**Finding the biaxial strain in the (010) plane that gives BaSrTi2O6 (Imm2) its target minimum direct gap**

We want the biaxial strain in the (010) plane at which the minimum direct gap of BaSrTi2O6 (Imm2) comes to 2.31 eV, give or take 0.02 eV. Calculations with PBE in VASP should tell us. The settings available for runs are 0, +1.2, +2.4 and +3.6 %, and only those.

We start at 0 % and get 2.17 eV.

The starting run used an end-of-range setting, and the result undershot. Only one side is left to try, so +1.2 % comes next, with a result of 2.30 eV.

Close enough to the target of 2.31 eV, so we are done after two runs.